The task is to find the biaxial strain in the (0001) plane at which the band gap of ZrHf2S6 (R-3) reaches 0.67 eV, within 0.01 eV. We answer it with LDA calculations in ABINIT 10.8.3. The crystal structures had been relaxed beforehand with a different method, PBE+D3(BJ). Here the available settings are -1, 0, +1 and +2 %, and results exist for no others.

Starting at +1 %, the result is 0.69 eV. This is too high, and with a single run it is not clear which way to go, so a second run is made at -1 %. It gives 0.58 eV. Because the target is enclosed by the runs at -1 % and +1 %, we try 0 % between them and find 0.64 eV. Since no further setting lies between 0 % and +1 %, and neither of their results is within the tolerance of the target, no setting satisfies the condition. The closest is +1 %, which gives 0.69 eV. Linear interpolation between the two results suggests that 0.67 eV would be met at about +0.6 %.